Among 13 crystals that contain calcium, one with a mean nearest-neighbour distance of 2.28 Å, within 0.04 Å, was sought. Candidates were calculated one after another with r2SCAN in VASP 6.6.1.

Known values of the mean atomic mass for the candidates were as follows.

```
candidate    structure  mean atomic mass (u)
Ca3SiS            P3m1                 36.08
BaCaZrNbO6          Cm                 45.75
CaZnO2        I4_1/amd                 34.36
CaZn2As2         P-3m1                 64.14
Ca2VInO6        P4/mmm                 34.19
CaHg2           P6/mmm                147.09
Ca6AuSiN2        Fm-3m                 49.35
Ca3Ga8            Immm                 61.64
CaF2            Pmc2_1                 26.02
CaH2              Pnma                 14.03
CaTiO3             R3m                 27.19
Ba3CaBr8         Pm-3m                 90.94
Ca2Mg4Bi3Sb       P3m1                 92.61
```

Earlier data on crystals that contain calcium linked a higher mean atomic mass with a larger mean nearest-neighbour distance in most cases. This relation, limited to crystals that contain calcium, directed the search. The first candidate was Ca3SiS, with a calculated mean nearest-neighbour distance of 2.89 Å. Too high. A lower mean atomic mass was sought, and CaF2, at 26.02 u, gave 2.27 Å. This was the crystal sought, and the search for 2.28 Å ended after two runs.